For Hf4Ti3IrSi8 (Pm), we vary the share of Ti replaced by Zr until the density matches 8.85 g/cm³ to within 0.01 g/cm³, calculated with PBEsol in the unnamed code. Calculations are available only at 0, 33.3, 66.7 and 100 %.

The first run, at 0 %, gives 8.57 g/cm³. The opening run at the edge of the range produced a value that is too low. With one side excluded, the search continues at 66.7 %, which yields 8.75 g/cm³.

The change was in the right direction but too small. Moving further, to 100 %, yields 8.85 g/cm³. The search is complete after three runs, since this value matches the target within the tolerance.

The complete sequence of runs is given in the table below.

| share replaced (%) | density (g/cm³) |
|---|---|
| 0 | 8.57 |
| 66.7 | 8.75 |
| 100 | 8.85 |